**Strain along [100] under uniaxial stress needed to reach a target density in Ta3NbP4 (Pm)**

We look for the strain along [100] under uniaxial stress at which the density of Ta3NbP4 (Pm) equals 9.618 g/cm³, allowing a tolerance of 0.009 g/cm³. The answer comes from calculations with PBE in VASP. The runs were limited to -2.4, -1.2, 0, +1.2 and +2.4 %, and any answer has to be chosen from among these settings.

A first calculation at 0 % yields 9.688 g/cm³. Because stretching a crystal usually lowers its density, a result that is too high tells us which side to search on. The next run uses +1.2 % and gives 9.645 g/cm³. Drawing a straight line through the last two points gives about +2.0 % for the target. The nearest setting we can use is +2.4 %. It gives 9.615 g/cm³. This is close enough to 9.618 g/cm³ to stop, after three runs in total.